## Finding the biaxial strain in its plane at which HfS3 (single layer) has a given film height

The task is to find the biaxial strain in its plane at which HfS3 (single layer) has a film height of 5.809 Å. A deviation of 0.007 Å is allowed. Each run is a calculation with PBEsol, done in VASP 6.6.1. Calculations are available only at 0, +0.8, +1.6 and +2.4 %.

The first run is at 0 %. It gives 5.821 Å. Step 2. The value from the first run is too high. That run used an end setting, so all remaining settings lie on one side of it. We take +0.8 % next. The result is 5.786 Å. Compare the neighbouring settings 0 % and +0.8 %. One result lies above 5.809 Å and one below. Neither is within the tolerance, so no setting fits. The nearer result belongs to 0 %: 5.821 Å. A straight line between them meets the target at about +0.27 %.